Finding the biaxial strain in the (001) plane that gives Ti3SnO8 (C2/m) a target band gap

Target: a band gap of 1.70 eV ± 0.01 eV for Ti3SnO8 (C2/m). The setting varied is biaxial strain in the (001) plane, and each run is an LDA calculation in VASP. The available settings are limited to -1.2, 0, +1.2 and +2.4 %.

Starting at 0 %, the value obtained is 1.63 eV.

As the result falls short of the target and one run cannot indicate the way to go, a further calculation is done at +1.2 %, with a result of 1.60 eV.

As the step went in the wrong direction, -1.2 % is tried instead, with a result of 1.70 eV.

The result falls within the tolerance, which completes the search.